We search 17 films that contain arsenic for an electron affinity of 4.39 eV, with a tolerance of 0.05 eV. Candidates are calculated one by one using LDA in VASP 6.6.1. Known values of the band gap from earlier calculations are given for all candidates in the table below.

```
candidate,crystal structure,film,band gap (eV)
Ga2AsP(11-20),R3m,7.8 Å,0.9
CdHgAsI(11-20),R3m,6.7 Å,1.5
Al5AsP4(11-20),R3m,3.9 Å,2.1
Al5SbAs3P(11-20),R3m,4.0 Å,1.8
Ga3AsP2(11-20),P3m1,5.8 Å,0.2
GaAl3As4(010),Cm,9.9 Å,1.4
In4As3N(11-20),R3m,6.1 Å,0.4
AlAs(10-10),wurtzite,13.8 Å,1.4
BeSnAs2(11-20),R3m,3.9 Å,0.7
AlIn2Sb2As(010),Imm2,13.2 Å,0.5
AlIn3As4(010),Cm,8.4 Å,1.0
In2SbAs(110),–,"9 Å, As at the surface",0.6
InAgAsI(11-20),R3m,6.5 Å,0.9
GaAs(10-10),wurtzite,6.9 Å,1.0
Al3GaAsP3(11-20),R3m,5.8 Å,0.3
GaB2AsN2(010),Cm,7.5 Å,1.0
GaInAsP(11-20),R3m,6.1 Å,0.3
```

Within films that contain arsenic, earlier results show that the electron affinity is mostly smaller when the band gap is larger. Candidates are chosen with this in mind.

For Al5SbAs3P(11-20), the first candidate, the calculation gives 3.99 eV. The value is too low. GaAl3As4(010), with a smaller band gap of 1.4 eV, comes next and gives 4.17 eV. The result falls short of the target. We pick a crystal with a smaller band gap, AlIn3As4(010) at 1.0 eV, and obtain 4.17 eV. We need a higher value and therefore a smaller band gap. The next candidate, BeSnAs2(11-20) (0.7 eV), yields 4.65 eV. The value is too high. Ga2AsP(11-20), with a larger band gap of 0.9 eV, comes next and gives 4.37 eV. The result matches the target of 4.39 eV, so this is the crystal sought. The search ends after five runs.